# Matching a target cohesive energy within crystals of three elements

Which of 12 crystals of three elements has a cohesive energy of 2.24 eV/atom, within 0.07 eV/atom? Runs with Hartree-Fock in VASP 6.6.1 test one candidate at a time. These calculations start from structures relaxed with another method, r2SCAN. The table gives the known mean atomic mass of each candidate.

| candidate | mean atomic mass (u) |
|---|---|
| Al3InN4 (P-43m) | 31.47 |
| LiAlO2 (R3m) | 16.48 |
| SrCa2O3 (Immm) | 35.96 |
| TeSO6 (R-3) | 31.96 |
| B4AsP3 (Cm) | 26.39 |
| LiAlO2 (I-42d) | 16.48 |
| Be4Se3O (P-43m) | 36.12 |
| GaAgO2 (P3m1) | 52.40 |
| ZnBeSe2 (R3m) | 58.08 |
| Ca2MgO3 (P-3m1) | 25.41 |
| ZnGeO3 (R3c) | 37.20 |
| SrMgC4 (Cmmm) | 26.66 |

For crystals of three elements, earlier results link mean atomic mass and cohesive energy. A higher mean atomic mass mostly comes with a lower cohesive energy. The choice below follows this.

The search starts with B4AsP3. Result: 3.21 eV/atom.

The last result is too high, so the search moves to a higher mean atomic mass. ZnGeO3 (37.20 u) gives 2.52 eV/atom.

This is too high. The next choice is GaAgO2, whose mean atomic mass is higher, at 52.40 u. It gives 2.23 eV/atom.

It matches 2.24 eV/atom within the tolerance. The search ends with this crystal.